We wish to identify which of 15 crystals that contain hafnium comes within 0.1000 eV/atom of a formation energy of -1.5917 eV/atom. Each candidate is calculated separately in VASP 6.6.1 with PBE.

To guide the search we use the mean atomic mass, which is known for each candidate and shown in the following table.

| candidate | mean atomic mass (u) |
|---|---|
| HfMo2SnS8 (C2/m) | 62.13 |
| Zr2HfTiN2 (Amm2) | 72.80 |
| ZrHf (Cmmm) | 134.86 |
| Hf2Ti2VN5 (R-3m) | 57.37 |
| Hf9V4As (P6_3/mmc) | 134.65 |
| EuHfTiPbO6 (F-43m) | 68.15 |
| Hf3SnO8 (Amm2) | 65.18 |
| SrHfRu2Ge2 (Pmn2_1) | 102.25 |
| HfTaC2 (C2/m) | 95.87 |
| Hf4Ni3As6P2 (P-4m2) | 93.43 |
| HfTiC (R3m) | 79.46 |
| ZrHf2N4 (Pm) | 72.03 |
| Zr3HfSe8 (P-4m2) | 90.33 |
| Hf3CoAu5 (R-3) | 175.47 |
| HfTiC2 (Cmmm) | 62.59 |

Among crystals that contain hafnium, a higher mean atomic mass has mostly gone together with a higher formation energy in earlier results. This helps us decide which candidate to try next.

For the first run we choose HfTiC2, and obtain -0.0671 eV/atom. Because this is too high, the next run is for Hf2Ti2VN5, a crystal with a lower mean atomic mass (57.37 u). It yields -1.5551 eV/atom. This completes the search: Hf2Ti2VN5 reaches -1.5551 eV/atom, which meets the target. It took two runs in all.